Finding the biaxial strain in the (11-20) plane that gives TiSi3O8 (R-3m) its target volume per atom

Task for TiSi3O8 (R-3m): tune the biaxial strain in the (11-20) plane until the volume per atom hits 18.38 Å³, within 0.02 Å³. All runs use PBEsol in VASP. The setup allows runs at -2.25, -1.5, -0.75 and 0 % and at no other settings.

First run at 0 %: 18.77 Å³.

The current value is too high. Because stretching a crystal usually gives it more volume, the search continues with -0.75 % and gets 18.63 Å³.

The linear estimate from the last two runs points to -2.09 %. We run at -2.25 %, the closest setting we have, and get 18.37 Å³.

That is within the tolerance. The search takes three runs in total.